Screening sheets that contain tellurium for a set interlayer binding energy

Among 12 sheets that contain tellurium, we are looking for one whose interlayer binding energy is 0.2162 J/m², to within 0.0090 J/m². Each candidate is calculated in turn with rev-vdW-DF2 in VASP. Here are the values of layer spacing for the candidates, known from earlier calculations.

| candidate | form | layer spacing (Å) |
|---|---|---|
| MoTeSe | parallel, Te over a hollow | 6.744 |
| GeBiSbTe4 | turned 180°, Te over a deeper Te | 14.161 |
| VTe2 | parallel, Te over a hollow | 6.778 |
| Ga2TeSe | turned 180°, Se over Te | 8.916 |
| Ti2PTe2 | turned 180°, Te over Te | 10.277 |
| MoTe2 | parallel, Te over Te | 7.804 |
| HgPbTe2 | parallel, Te over Te | 9.304 |
| HfTeSe | parallel, Se over Se | 6.484 |
| CoTe2 | parallel, Te over Co | 5.964 |
| CdSiTe2Se | turned 180°, Te over Si | 10.326 |
| PbSb2Te4 | parallel, Te over Te | 15.093 |
| WTe2 | turned 180°, Te over a hollow | 7.277 |

Earlier results show that, for sheets that contain tellurium, the interlayer binding energy is mostly lower where the layer spacing is larger. This is the rule we use to pick candidates. We begin with HgPbTe2, which gives 0.1616 J/m². The value lies below the target, so we turn to MoTe2, whose layer spacing of 7.804 Å is smaller. It comes out at 0.2200 J/m². With that, this crystal meets the target of 0.2162 J/m², and no further candidates need checking.